## Tuning the lattice parameter c of Al2O3 (C2/m) by share of Al replaced by Ga

For Al2O3 (C2/m), the share of Al replaced by Ga is adjusted until the lattice parameter c comes to 5.807 Å, within 0.010 Å. The lattice parameter c is calculated with PBE in VASP. Runs are available only at 0, 25, 50, 75 and 100 %.

Starting at 100 %, the calculation gives 5.883 Å. The starting setting was the most extreme one available. Its value exceeded the target. Settings on the far side do not exist, so the search moved the other way. With 50 %, the value is 5.785 Å.

The runs at 50 % and 100 % lie on either side of the target. The next setting, 75 %, lies between them. The result is 5.838 Å. No setting meets the target of 5.807 Å. The two neighbouring settings 50 % and 75 % give results on either side of it. Both miss the tolerance. The best available setting is 50 %, which gives 5.785 Å. Linear interpolation puts the target near 60 %.